## Finding the biaxial strain in the (10-10) plane at which AlIn3O6 (R3) reaches a target density

In this section I look for the biaxial strain in the (10-10) plane that brings the density of AlIn3O6 (R3) to 6.794 g/cm³, within 0.010 g/cm³, with calculations done in UPET at the PET-OMAD-S level. Only the settings -3, -2, -1 and 0 % were available for the runs.

I started with a run at 0 %, which gives 6.708 g/cm³. Physics gives a clear hint here: stretching a crystal usually lowers its density. With the value too low, the next setting to try was -2 %, and it produced 6.864 g/cm³. Drawing a straight line through the last two results, the target would be reached at about -1.1 %. The closest setting available is -1 %, and it gives 6.787 g/cm³. This meets the target of 6.794 g/cm³ within the tolerance, which brought the search to an end.